Matching a wanted effective electron mass among crystals that contain nitrogen

To find which of 9 crystals that contain nitrogen reaches an effective electron mass of 0.682 mₑ, to within 0.020 mₑ, the candidates go through RPBE calculations in GPAW 26.7.0 one at a time. The structures themselves come from an earlier relaxation with PBEsol.

Earlier calculations give the minimum direct gap of each candidate, as listed below.

\begin{tabular}{lrr}
\hline
candidate & structure & minimum direct gap (eV) \\
\hline
AlGa2N3 & P6\_3mc & 2.7 \\
AlInBN3 & P2\_1 & 2.6 \\
Si3N4 & P31c & 4.8 \\
Mg4SiGeSn2N8 & P1 & 1.9 \\
Sr2ZnN2 & I4/mmm & 0.9 \\
GaAlN2 & C2 & 2.3 \\
AlGa2P2N & Imm2 & 0.5 \\
YAlN2 & C2 & 2.3 \\
InAlN2 & P3m1 & 1.0 \\
\hline
\end{tabular}

The search is guided by earlier results for crystals that contain nitrogen, in which a larger minimum direct gap usually came with a larger effective electron mass. The first candidate is AlGa2P2N, with an effective electron mass of 0.132 mₑ. The result lies below the target. We move to a crystal with a larger minimum direct gap, Si3N4 (4.8 eV), and get 0.693 mₑ. That is close enough to the target to end the search, after two runs, with this crystal.